Which of 10 crystals that contain zirconium has a maximum zone-centre phonon frequency without LO shift of 984 cm⁻¹, within 20 cm⁻¹? To answer this, the maximum zone-centre phonon frequency without LO shift is calculated with PET-MAD-S 1.6 in UPET for one candidate after another. For each candidate, the volume per atom has been calculated before. These values are collected in the table below.

```
candidate,structure,volume per atom (Å³)
ZrHfSi2,P4/mmm,19.1
ZrSi5N8,I-4,10.5
ZrGa3,I4/mmm,17.1
ZrWO5,Pm,13.6
ZrSi3Ge2C2,P3m1,15.0
ZrSi3,I4/mmm,15.4
ZrMoSe5,I4mm,41.1
ZrHf2PC,R3m,17.3
ZrHf5N6,P2/m,11.7
ZrHfSi2S8,P422,18.6
```

Earlier results for crystals that contain zirconium show that those with a larger volume per atom mostly have a lower maximum zone-centre phonon frequency without LO shift. This guides the choice of candidates. Starting with ZrSi3Ge2C2, the calculated maximum zone-centre phonon frequency without LO shift is 839 cm⁻¹. This is too low, so the next candidate has a smaller volume per atom: ZrSi5N8, whose volume per atom is 10.5 Å³. It gives 991 cm⁻¹. The result lies within the tolerance, which makes this the crystal the search set out to find.